Using GPAW with r2SCAN+D3(BJ), we calculate the band gap of 14 crystals that contain indium one at a time until one comes within 0.04 eV of 1.03 eV. The geometries were taken from an earlier relaxation carried out with PBE+D3(BJ). Each candidate's mean atomic mass is known in advance, as the following table shows.

```
candidate              mean atomic mass (u)
In2SeS (P2_1/m)                        85.2
LiInBi4Sb4Te14 (P2/m)                 134.6
GaIn3TeSe3 (P3m1)                      97.3
InBPN (P3m1)                           42.7
In2SeS (Cm)                            85.2
InTe (P-6m2)                          121.2
GaInTe2 (P6_3mc)                      109.9
NaInI4 (P3m1)                         107.6
In2SeS (P3m1)                          85.2
GaIn3Se3S (P3m1)                       85.4
AlGa4In3Se8 (P3m1)                     80.1
InTe (P6_3/mmc)                       121.2
Al3InB4N8 (Pmm2)                       21.9
AlGa4In3Te8 (P3m1)                    104.4
```

Looking at earlier results for crystals that contain indium, a higher mean atomic mass usually comes with a smaller band gap. The search makes use of this. Starting with InTe (P6_3/mmc), the calculation gives 0.51 eV. That is too low, so we turn to a crystal with a lower mean atomic mass: AlGa4In3Se8, whose mean atomic mass is 80.1 u. It gives 1.07 eV. So this crystal is the one sought, found in two runs.